We search 13 crystals of space group Cm for one whose minimum direct gap equals 2.3 eV within 0.1 eV. Each candidate in turn gets a calculation with LDA in CP2K. PBE+D3(BJ) provides the relaxed crystal structures that these calculations start from.

The known mean atomic mass of all candidates appears in the following table.

| candidate | mean atomic mass (u) |
|---|---|
| SbPN2Cl4 | 40.32 |
| In6TeSe4S | 97.04 |
| Si3Ge3As2P4 | 47.99 |
| Ga3TeSe2 | 82.45 |
| In2SeS | 85.17 |
| Sc2Bi2Te3Se3 | 112.76 |
| In3TeSeS | 97.18 |
| Sc3BiTe5Se | 106.08 |
| BiPN2Cl4 | 51.22 |
| In2TeSe | 109.05 |
| GaIn2Se2S | 81.56 |
| AsPN2Cl4 | 34.46 |
| MoSeS | 68.99 |

Earlier results for crystals of space group Cm show that those with a higher mean atomic mass mostly have a smaller minimum direct gap, and this guides the choice of the next candidate.

The search starts with BiPN2Cl4, whose minimum direct gap comes out as 0.9 eV.

Too low, so we pick a crystal with a lower mean atomic mass, namely AsPN2Cl4 at 34.46 u. It yields 2.8 eV.

A linear estimate gives a mean atomic mass of about 38.87 u. SbPN2Cl4 comes nearest among the remaining candidates, with 40.32 u, and its result is 2.3 eV.

So the search ends here, with the crystal it looks for.